# Finding the strain along [001] under uniaxial stress at which MgZn2Se3 (Imm2) reaches a target minimum direct gap

This part of the report searches for the strain along [001] under uniaxial stress that gives MgZn2Se3 (Imm2) a minimum direct gap of 2.212 eV, within 0.007 eV, based on calculations with r2SCAN in VASP. Only the settings 0, +1.5, +3 and +4.5 % were available for the runs.

I started with a run at +4.5 %, which gives 2.164 eV. A value below the target was obtained in the first run, which used a setting at one end of the range. The search is therefore continued on the one remaining side, with +3 %. The result is 2.214 eV. This meets the target of 2.212 eV within the tolerance, which brought the search to an end. Interpolation between the runs places exactly 2.212 eV at roughly +3.06 %.